At what biaxial strain in the (001) plane does the volume per atom of SiO2 (C2) reach 17.08 Å³, within 0.03 Å³? Calculations with PBE in Quantum ESPRESSO 7.5 are used to answer this. The available settings are limited to -3, -2, -1 and 0 %.

At 0 %, the first run yields 17.48 Å³. The value so far is too high. Since stretching a crystal usually gives it more volume, the next setting is -1 %, which gives 17.29 Å³. The last two runs, joined by a straight line, point to about -2.1 %. At -2 %, the nearest available setting, the result is 17.09 Å³. The result lies within the tolerance, so the search stops here.